**Searching crystals that contain tin for a crystal with a wanted band gap**

This search covers 10 crystals that contain tin and targets a band gap of 4.91 eV within 0.10 eV. The band gap is calculated for each candidate in turn, with LAK in VASP. The geometries used here come from earlier relaxations with PBEsol. For all candidates, the mean atomic mass is known in advance:

| candidate | structure | mean atomic mass (u) |
|---|---|---|
| SiSnC2 | Pmm2 | 42.70 |
| CaSnB2O6 | R-3 | 27.64 |
| Si7Sn | P-43m | 39.41 |
| Sr2TiSnO6 | P4/mmm | 43.78 |
| Si3Ge2Sn | P3m1 | 58.04 |
| HfSn3O8 | P2/m | 55.22 |
| LaInRh2Sn | I4mm | 115.65 |
| MnIn2SnTe4 | I-42m | 114.21 |
| NiSnS2 | P-3m1 | 60.38 |
| BaSnO3 | cubic perovskite | 60.81 |

Earlier results for crystals that contain tin show that those with a higher mean atomic mass mostly have a smaller band gap, which guides our choice among them. We start with HfSn3O8, which gives 2.59 eV. The value is too low, and CaSnB2O6, having a lower mean atomic mass of 27.64 u, is therefore examined. It gives 4.89 eV. This is the crystal we were after, which completes the search.